Calculations with PET-OMAD-S+D3(BJ) in UPET 0.3.1 are carried out on 11 films with (100) faces, one at a time, to find one with a surface energy of 1.08 J/m², within 0.03 J/m².

The mean nearest-neighbour distance of each candidate is known from earlier calculations and is listed below.

```
candidate        crystal structure    film  mean nearest-neighbour distance (Å)
ScNbO4(100)                 Pmn2_1   8.5 Å                                1.894
Al3In2As5(100)                Imm2   4.1 Å                                2.452
IrSbTe(100)                 Pca2_1   9.6 Å                                2.572
Sr2Ca2SiGe(100)             Pmn2_1   4.9 Å                                2.932
Mg2Sn3O8(100)                 C2/m  14.8 Å                                2.007
Na3VO4(100)                  I-42m   5.0 Å                                1.876
ZnCdHgTe3(100)                Imm2   6.7 Å                                2.679
Ga5As3P2(100)                 Imm2   3.9 Å                                2.334
AlInP2(100)                 Pmn2_1   6.0 Å                                2.374
AlGaO3(100)                   C2/m  11.7 Å                                1.838
Al3Sb2P(100)                  Imm2  10.5 Å                                2.436
```

Among films with (100) faces, a larger mean nearest-neighbour distance has mostly been found together with a lower surface energy in earlier results, and the search is directed accordingly.

1. The first candidate is ScNbO4(100), whose surface energy comes out as 1.53 J/m².
2. Being above the target, this result points to a crystal with a larger mean nearest-neighbour distance. AlInP2(100), whose mean nearest-neighbour distance is 2.374 Å, gives 1.05 J/m².

With this result the search is complete after two runs. The crystal matches 1.08 J/m² within the tolerance.